A prescribed strain normal to the plane for Ga5InSbAs5 (P3m1) and the biaxial strain in the (0001) plane required to reach it

The aim is to find the biaxial strain in the (0001) plane that brings the strain normal to the plane of Ga5InSbAs5 (P3m1) to 0.73 %, within 0.20 %. This is done by a sequence of calculations with SevenNet-l3i5 in SevenNet. The settings open to calculation are restricted to -2.4, -1.2, +1.2 and +2.4 %.

A first calculation is made at +2.4 %, giving -1.54 %.

The value obtained so far is too low. Since a crystal that is stretched in a plane usually gets thinner across it, the next run is made at +1.2 %, which gives -0.78 %.

A straight line drawn through the last two points meets the target at about -1.2 %. The next run is carried out at the nearest available setting, -1.2 %, with the result 0.80 %.

This is within the tolerance, and the search ends.

The complete set of runs discussed above is given in the table that follows, arranged in the order of execution.

| strain (%) | normal strain (%) |
|---|---|
| 2.4 | -1.54 |
| 1.2 | -0.78 |
| -1.2 | 0.80 |